## Search for the number of layers that gives WTe2 (P6_3/mmc) the wanted minimum direct gap

Using VASP with rev-vdW-DF2, a series of runs for WTe2 (P6_3/mmc) was made to locate the number of layers that gives a minimum direct gap of 1.07 eV to within 0.01 eV. Runs are restricted to 1, 2, 3 and 4 layers.

The first run, at 4 layers, gives 1.03 eV.

At the outermost setting the value already fell short of the target, which leaves settings on one side only. Of these, 2 layers is run next, with a result of 1.07 eV.

This lies within the tolerance, so the search ends here.